A crystal with the wanted effective hole mass among crystals that contain selenium

Goal: find a crystal among 9 crystals that contain selenium with an effective hole mass of 0.5 mₑ ± 0.1 mₑ. Each candidate gets its own PBEsol run in CP2K 2026.2. Before these calculations, the structures had been relaxed with PBE. From earlier calculations, the band gap of each candidate is already known:

```
candidate    structure  band gap (eV)
YTlSeO            Pmm2            0.4
MgMn2Se3          Cmcm            0.7
ZnCd3Te2Se2       Cmm2            0.3
Cd6Te5Se          P31m            0.4
Li2GeSeS2           Cc            1.8
CsCrP2Se7           C2            0.7
Li2GeSe3            Cc            1.5
Zn4CdSeS4          R3m            0.5
Zn8Te3Se3S2         Pm            0.3
```

The choice leans on earlier results for crystals that contain selenium, where a larger band gap has mostly meant a larger effective hole mass. The first run is for Zn4CdSeS4: 0.3 mₑ. The result is below the target, so the next candidate should have a larger band gap. MgMn2Se3 has 0.7 eV and comes out at 0.3 mₑ. That's too low, so next is a crystal with a larger band gap: Li2GeSe3, at 1.5 eV. It gives 0.5 mₑ. That matches the target of 0.5 mₑ, and the search is done after three runs.